This page records a search for the share of Zn replaced by Be at which the Poisson's ratio of ZnTe (zinc blende) comes to 0.2539, with a tolerance of 0.0030. All runs use PET-OMAD-S in UPET. Only the settings 0, 25, 50, 75 and 100 % are available for runs.

We start at 0 %, which gives 0.2941.

The first setting tried sits at the edge of the range, and the result was too high. Only settings on one side are left to try. 50 % comes next and yields 0.2546.

The result lies within the tolerance, which ends the search after two runs.